Among 9 crystals that contain iridium, the aim was a density of 20.3 g/cm³ to within 0.5 g/cm³. Each candidate was calculated in turn with r2SCAN in VASP. The table gives the mean atomic mass of each candidate, known in advance.

| candidate | mean atomic mass (u) |
|---|---|
| ZrIr3 (Cu3Au type) | 167.0 |
| GaIr (CsCl type) | 131.0 |
| Ca2IrO4 (Cmce) | 48.1 |
| Co2Ni2IrSi10 (R3m) | 47.2 |
| TaPtIrW (Pmm2) | 188.0 |
| TiTaNb2Ir8 (R3m) | 162.7 |
| ZrIr2MoSi2 (Pmn2_1) | 104.6 |
| CoIr3 (Cu3Au type) | 158.9 |
| IrRu6 (P-3m1) | 114.1 |

Earlier results for crystals that contain iridium showed that those with a higher mean atomic mass mostly had a higher density, and this guided the choice.

1. The first candidate was CoIr3, with a density of 19.7 g/cm³.
2. To bring the value up, we picked TiTaNb2Ir8, with a higher mean atomic mass of 162.7 u, and obtained 16.8 g/cm³.
3. Contrary to the rule of thumb, TiTaNb2Ir8 took the result further from the target. The mean atomic mass alone did not decide the outcome, and we continued. Since the result was too low, we chose TaPtIrW, with a higher mean atomic mass of 188.0 u. It gave 20.1 g/cm³.

It met the target of 20.3 g/cm³, so no further crystals were examined.